### A target density sought within crystals of space group P4/mmm that contain selenium

Which of 12 crystals of space group P4/mmm that contain selenium has a density of 7.05 g/cm³, to within 0.20 g/cm³? Candidates are calculated one after another with r2SCAN in VASP. The values of the mean atomic mass, known beforehand for all candidates, are given in the table below.

```
candidate    mean atomic mass (u)
ZnPtTeSe                   116.76
Sn4Se3S                     92.98
MgPbSe2                     97.36
Ge4Te3Se                    94.04
Sn4Te3Se                   117.08
Sn3PbSe2S2                  98.17
MnCrSe2                     66.22
CaSnSe2                     79.18
Ge4TeSe2S                   76.02
Zn2Sn2TeSe3                 91.59
GeSnSe2                     87.32
Pt2SeS                     125.30
```

The search is guided by earlier results for crystals of space group P4/mmm that contain selenium: in these, a higher mean atomic mass is mostly accompanied by a higher density.

1. The initial calculation, for GeSnSe2, returns 5.86 g/cm³.
2. This lies below the target. With its higher mean atomic mass of 98.17 u, Sn3PbSe2S2 is calculated next and gives 6.15 g/cm³.
3. Too low. The search turns to ZnPtTeSe, whose mean atomic mass of 116.76 u is higher, and finds 9.53 g/cm³.

The search ends here without a match. Judging by the results obtained so far and by the rule that guided the search, the crystal sought should have a mean atomic mass between 98.17 u and 116.76 u, yet none of the candidates not yet computed falls within that interval. The closest value found was that of Sn3PbSe2S2, at 6.15 g/cm³.